## Finding the pressure that gives RbYS2 (R-3m) a target minimum direct gap

At what pressure does the minimum direct gap of RbYS2 (R-3m) reach 2.743 eV, within 0.005 eV? We answer this with LDA calculations in Quantum ESPRESSO 7.5. All structures were relaxed with PBEsol before these calculations. Only 0, 0.5, 1 and 2 GPa can be used as settings for the runs.

The first run, at 1 GPa, gives 2.696 eV. The value is below the target. With only one point the direction is unclear, so a second run at 0.5 GPa was made, giving 2.721 eV. A straight line through the last two runs reaches the target at about 0.06 GPa. The nearest available setting is 0 GPa, which gives 2.745 eV. That meets the tolerance, and the search finishes after three runs.

For reference, the table below gives every run in the order it was made.

```
pressure (GPa),minimum direct gap (eV)
1,2.696
0.5,2.721
0,2.745
```